Among 13 crystals that contain tantalum, one with a longitudinal speed of sound of 6.574 km/s is sought. The tolerance is 0.100 km/s. Calculations use PET-OMAD-S in UPET and cover one candidate per run. The mean nearest-neighbour distance of each candidate is known from earlier calculations. The values are listed below.

```
candidate	mean nearest-neighbour distance (Å)
TaNbC2 (P4/mmm)	2.223
Ti7TaSi8 (Pmmm)	2.597
Ti2TaAl5 (P4/mmm)	2.764
Hf3Ti2TaN6 (C2/m)	2.176
Ta2Nb2V3N7 (C2/m)	2.065
HfTa3Si4 (Pm)	2.524
TiTaAg2 (P-6m2)	2.801
TaV (CsCl type)	2.709
TaNbP2 (Pc)	2.512
TiTa2Ru3 (P4/mmm)	2.679
TaW7 (Pm-3)	2.599
ZrTaAl2 (P4/mmm)	2.899
HfTaB4 (Pmmm)	2.003
```

Guide for the search: earlier results for crystals that contain tantalum. In these, the longitudinal speed of sound is mostly lower where the mean nearest-neighbour distance is larger. Ti7TaSi8 is calculated first. It gives 6.167 km/s. The result falls short. The search moves to a smaller mean nearest-neighbour distance. The candidate is TaNbP2, at 2.512 Å. The result is 6.005 km/s. TaNbP2 did not bring the result closer. The mean nearest-neighbour distance is only a rough guide. Since the value is too low, Hf3Ti2TaN6 follows. Its mean nearest-neighbour distance of 2.176 Å is smaller. The calculation gives 6.386 km/s. Linear estimate: mean nearest-neighbour distance of about 2.010 Å. Nearest remaining candidate: HfTaB4, at 2.003 Å. Result: 6.597 km/s. The tolerance is met. This crystal is the result of the search.